### Which of the crystals of space group P6/mmm has the wanted density

Which of 12 crystals of space group P6/mmm has a density of 4.736 g/cm³, within 0.200 g/cm³? We calculate the density for one candidate at a time, using r2SCAN in VASP 6.6.1.

Each candidate comes with a known mean atomic mass, as listed here.

| candidate | mean atomic mass (u) |
|---|---|
| BaC2 | 53.8 |
| Ag2Bi | 141.6 |
| HfGa2 | 106.0 |
| AgBi2 | 175.3 |
| MgBi2 | 147.4 |
| FeSn | 87.3 |
| CaPt5 | 169.2 |
| ZrBe5 | 22.7 |
| VGa2 | 63.5 |
| LaZn3Pb2 | 124.9 |
| Na2Tl | 83.5 |
| Ti | 47.9 |

Among crystals of space group P6/mmm, a higher mean atomic mass has mostly gone with a higher density in earlier results. This helps us decide which candidate to try.

The search opens with Ag2Bi, whose density turns out to be 10.560 g/cm³. That is too high, so next we pick a crystal with a lower mean atomic mass: BaC2, at 53.8 u. It gives 7.185 g/cm³. Too high. To bring the value down, we move to a lower mean atomic mass. The next candidate is ZrBe5 with 22.7 u, and it gives 3.625 g/cm³. A linear estimate from the last two results points to a mean atomic mass of about 32.4 u. Among the remaining crystals, Ti is closest at 47.9 u, and it yields 4.661 g/cm³. That value is near enough to the target, and we stop here with this crystal.